To find a crystal with a change in volume per atom of 1.95 % within 0.10 % among 15 point defects in crystals that contain oxygen, candidates are calculated one after another with PBEsol in the unnamed plane-wave code.

Earlier calculations give the distance to the site's neighbours of each candidate, listed in the table below.

```
candidate   crystal structure                                                                 defect  mean distance to neighbours (Å)
Ba2Nb5O9               P4/mmm                                              F-doped, cell of 32 atoms                            2.210
ScGa2InO6                  R3                                             Ge-doped, cell of 40 atoms                            1.993
Si2N2O                 Cmc2_1                                             In-doped, cell of 40 atoms                            2.043
MgAl2O4                spinel                                             Se-doped, cell of 56 atoms                            2.367
Al2In2S5O                  C2                                                               12.5% Sn                            2.616
AlGaCu2O4                C2/m  Sn-doped, +2.4% biaxial strain in the (10-10) plane, cell of 32 atoms                            2.100
CsIO3                     R3m                                              N-doped, cell of 45 atoms                            1.911
MgH2SeO5                 C2/c                                             Zn-doped, cell of 36 atoms                            2.103
TaIrO4                 Pmn2_1                                                               12.5% Sb                            2.236
ScZnAlO4                  R3m                                             Si-doped, cell of 28 atoms                            1.759
ZnCuO2                   P3m1                                             Cl-doped, cell of 36 atoms                            2.376
Ca2Ga2O5                 Ima2                                                               12.5% Cd                            2.134
NiO                      R-3m                                             Te-doped, cell of 28 atoms                            2.404
BaTaAlPbO6              F-43m                                              N-doped, cell of 30 atoms                            2.020
YAlO3                     R32                                                                2.38% N                            2.089
```

Within point defects in crystals that contain oxygen, those with a larger distance to the site's neighbours have mostly shown a larger change in volume per atom in earlier results, and the selection follows this rule.

1. First, Cl-doped ZnCuO2 is calculated, giving a change in volume per atom of 3.40 %.
2. Since the result exceeds the target, the next choice is Ca2Ga2O5 with 12.5% Cd, whose distance to the site's neighbours of 2.134 Å is smaller. It yields 1.89 %.

With this result the crystal sought is found, and no further candidates are examined.